At which biaxial strain in the (001) plane does the density of ScIn3N4 (Pm-3m) come to 7.779 g/cm³, within 0.020 g/cm³? The question was answered with PBEsol calculations carried out in VASP. Runs are available at -4.5, -3, -1.5 and 0 % and at no other settings, which means the setting in question can only be one of these.

The initial run is made at -4.5 % and gives 7.918 g/cm³. It is known that stretching a crystal usually lowers its density. With the current value too high, this pointed the search toward -3 %, and the run there gave 7.790 g/cm³. The result is within the tolerance of the target, which concludes the search.